Looking for a formation energy of -1.06 eV/atom within 0.05 eV/atom among 11 crystals of space group P-6m2, calculating one candidate at a time with PBEsol in ABINIT.

For a start, here is the volume per atom of each candidate from earlier calculations.

| candidate | volume per atom (Å³) |
|---|---|
| Sc2GaInO6 | 11.92 |
| ScBN2 | 10.25 |
| Al6CuIr | 15.27 |
| InAu2HgSn | 22.82 |
| Ti6ZnSn | 16.60 |
| W2SiGe | 15.14 |
| Au2PdSn | 20.28 |
| HfWN2 | 10.78 |
| Ti5C2N3 | 9.91 |
| TaNb3N4 | 10.44 |
| LiMg7 | 22.04 |

In earlier results for crystals of space group P-6m2, those with a larger volume per atom mostly showed a higher formation energy. So we lean on the volume per atom when choosing. The first run is Au2PdSn, giving 0.00 eV/atom. The last result is above the target, so the search moves to a smaller volume per atom. W2SiGe, with 15.14 Å³, gives 0.00 eV/atom. Since the value exceeds the target, the next candidate is Ti5C2N3, whose volume per atom is smaller at 9.91 Å³. Its result is -1.05 eV/atom. Ti5C2N3 meets the target with -1.05 eV/atom, after three runs.